Target: density of Si2Ge3SnN8 (Imm2) equal to 5.959 g/cm³ within 0.010 g/cm³, varying biaxial strain in the (001) plane. Method PBEsol, code GPAW. There are no runs outside -2, -1, 0, +1 and +2 %, so intermediate settings cannot be checked.

Starting at -1 % gives 6.080 g/cm³. The last value is too high, and stretching a crystal usually lowers its density. The next setting is therefore 0 %, with a result of 6.017 g/cm³.

A straight line through the last two runs hits the target at about +0.9 %. The nearest available setting is +1 %, which gives 5.955 g/cm³. The target was 5.959 g/cm³, and this result is within the tolerance, which ends the search.